## SiO2 (P3_121): locating a target minimum optical phonon frequency as a function of biaxial strain in the (0001) plane

For SiO2 (P3_121), the biaxial strain in the (0001) plane yielding a minimum optical phonon frequency of 106.8 cm⁻¹ to within 0.7 cm⁻¹ is sought. PBEsol calculations with VASP are used for this purpose. The accessible settings were limited to 0, +0.75, +1.5 and +2.25 %, and no intermediate values were considered.

The search is started at 0 %, where 121.5 cm⁻¹ is obtained. The value from the first run at an extreme setting was found to be too high, which left settings on one side only. +1.5 % was taken next and gave 109.9 cm⁻¹. A straight line through the last two runs reaches the target at about +1.90 %. The nearest available setting, +2.25 %, gives 107.2 cm⁻¹. This result is within the tolerance, so the search was concluded.